Sought among 8 crystals that contain yttrium: an elastic constant C12 of 77 GPa, within 3 GPa. Candidates are calculated one at a time with SevenNet-l3i5 in SevenNet. From previous calculations, the candidates have the following mean nearest-neighbour distances:

| candidate | structure | mean nearest-neighbour distance (Å) |
|---|---|---|
| YInP2 | P4/mmm | 2.7965 |
| LaYAl2O6 | Fm-3m | 2.0400 |
| Y6ZnAg | P-6m2 | 3.2600 |
| Y4Sb2S3 | P-6m2 | 2.8363 |
| YSc2N3 | P-3m1 | 2.3105 |
| YScAlBiO6 | R3 | 2.0501 |
| Y2Sc2InN5 | R3m | 2.3485 |
| YCu4Au | F-43m | 2.6569 |

Previous results for crystals that contain yttrium mostly pair a larger mean nearest-neighbour distance with a lower elastic constant C12, and candidates are chosen accordingly.

Y2Sc2InN5 first. Its elastic constant C12 comes out as 119 GPa. The result is too high, which points to a larger mean nearest-neighbour distance. The next candidate is therefore Y4Sb2S3, with a mean nearest-neighbour distance of 2.8363 Å, and it gives 57 GPa. A straight line through the last two results gives a mean nearest-neighbour distance of about 2.6789 Å. The nearest candidate left, YCu4Au with 2.6569 Å, gives 101 GPa. By a straight line through the last two results, the target lies near a mean nearest-neighbour distance of 2.7548 Å. YInP2, at 2.7965 Å, comes nearest and gives 66 GPa. Search ended without a match after four runs. The results so far and the search rule place the wanted mean nearest-neighbour distance between 2.6569 Å and 2.7965 Å, but no untried candidate falls in that range. Closest result: YInP2, with 66 GPa.